Which of these 12 crystals of space group P3m1 reaches a maximum zone-centre phonon frequency without LO shift of 180.6 cm⁻¹, to within 30.0 cm⁻¹? Candidates were calculated one by one, PET-OMat-S in UPET.

For reference, here is the volume per atom of every candidate, taken from earlier calculations:

```
candidate	volume per atom (Å³)
CdHg7Te2S6	29.19
In2AuPd2	20.04
MnCo8Ni	10.75
TaGeC2	13.29
ScAl4BN6	10.54
Pd2Ir2SiGe	15.34
TiTa3C2	13.76
TaSi5SnC5	12.83
ZrAl2W3C2	14.28
TaCoW	15.20
Si5Ge5C2	18.36
Cd3Hg3Te5Se	35.55
```

The choice is guided by earlier results for crystals of space group P3m1, where a larger volume per atom mostly came with a lower maximum zone-centre phonon frequency without LO shift.

I started with TiTa3C2. Result: 629.3 cm⁻¹.

Since the value is too high, a larger volume per atom is needed. In2AuPd2, with 20.04 Å³, gives 189.2 cm⁻¹.

That is close enough to 180.6 cm⁻¹ to be within the tolerance, so this crystal is the one sought.